A value of the biaxial strain in the (0001) plane is looked for at which the strain normal to the plane of GaBPN (P-6m2) lies within 0.04 % of −0.25 %. The calculations are done in UPET 0.3.1 with PET-OMat-S+D3(BJ). Calculations can be run only at the following settings: -1, -0.5, +0.5 and +1 %.

A value of 0.11 % is found in the first run, which is made at +1 %. The first run was made at an end of the range, and the value obtained was too high. Only the settings on one side therefore remain, so +0.5 % is tried next. It gives 0.07 %. The target has not yet been reached, although the last step went the right way. A run further on, at −0.5 %, gives −0.24 %. The difference from the target, −0.25 %, is now within the tolerance, so the search can be ended.